Calculations with r2SCAN, performed in VASP 6.6.1, are used to find the biaxial strain in the (0001) plane at which InN (wurtzite) has a mean nearest-neighbour distance of 2.1742 Å, allowing a deviation of 0.0010 Å. Calculations are available only at the settings 0, +1, +2 and +3 %.

The first run, at +3 %, gives 2.1861 Å. It is established that stretching a crystal usually moves its atoms apart. Since the value so far is too high, the search moved to +1 %, where the calculation gave 2.1746 Å. This is close enough to the target of 2.1742 Å, and the search stops.